The task was to find which of 9 crystals of space group R-3 that contain oxygen has a lattice parameter a of 5.26 Å, within 0.02 Å. The lattice parameter a was calculated for one candidate at a time with WC in SIESTA.

The mean atomic mass was known for each candidate in advance:

| candidate | mean atomic mass (u) |
|---|---|
| Na2TaNbO6 | 41.58 |
| MgCdC2O6 | 25.67 |
| TaNbAg2O6 | 58.56 |
| AlInO3 | 37.96 |
| BaZrB2O6 | 34.62 |
| Li2TaNbO6 | 38.37 |
| LiNbO3 | 29.57 |
| ScInO3 | 41.55 |
| BaTiB2O6 | 30.28 |

Previous results for crystals of space group R-3 that contain oxygen had shown that a higher mean atomic mass was mostly accompanied by a larger lattice parameter a, and the next pick was based on this.

Run one was done for AlInO3 and gave 5.15 Å. Too low. The next candidate, ScInO3, had a higher mean atomic mass (41.55 u) and gave 5.44 Å. A straight line through the last two results put the target at a mean atomic mass of about 39.32 u. Of the remaining candidates, Li2TaNbO6 came nearest (38.37 u) and gave 5.19 Å. Result: no crystal found. The rule used for the search, together with the results obtained, indicated a mean atomic mass between 38.37 u and 41.55 u. None of the candidates not yet tried lay within those limits. The closest was Li2TaNbO6, at 5.19 Å. In total, three runs were made.